# Ta2Nb3N5 (C2/m): mean nearest-neighbour distance against pressure

The task is to determine the pressure that brings the mean nearest-neighbour distance of Ta2Nb3N5 (C2/m) to 2.157 Å, allowing a deviation of 0.001 Å. Each run is a PBEsol calculation in VASP 6.6.1. Consider only 0, 2, 4 and 8 GPa, since runs at any other setting are not possible here.

A first calculation at 0 GPa gives 2.161 Å. With the value too high, the next setting is chosen on the side indicated by the fact that pressure usually brings the atoms closer together. This is 2 GPa, and the result is 2.158 Å. The tolerance is satisfied, and the search is complete.